## Search over share of As replaced by Bi for a chosen density of states near the Fermi level of NiAsP (Pca2_1)

At which share of As replaced by Bi does the density of states near the Fermi level of NiAsP (Pca2_1) reach 0.230 states/eV per atom, within 0.010 states/eV per atom? I answer this with PBEsol calculations in the unnamed code. Only the following settings can be used for a run: 0, 25, 50, 75 and 100 %.

I start at 25 %, which gives 0.313 states/eV per atom. That is too high, and one run does not tell me which way to go, so I make a second run at 50 %. It gives 0.360 states/eV per atom. That moved away from the target. I turn around and try 0 %, which gives 0.230 states/eV per atom. With that, the target is met and no further runs are needed.